The question here is at which pressure the volume per atom of NbNO (I4_1md) reaches 12.90 Å³, within 0.06 Å³. We answer it with calculations using PBE in SIESTA. Keep in mind that runs exist for 0, 4, 8 and 16 GPa only.

The search begins with a run at 0 GPa. The result is 13.49 Å³.

We know that pressure lowers the volume per atom. With the value too high, the next run uses 4 GPa and gives 13.17 Å³.

Drawing a straight line through the last two results, we expect the target at about 7.4 GPa. The run at 8 GPa, the nearest setting we can use, gives 12.88 Å³.

The run at 8 GPa gives 12.88 Å³ and meets the target of 12.90 Å³. In total we needed three runs.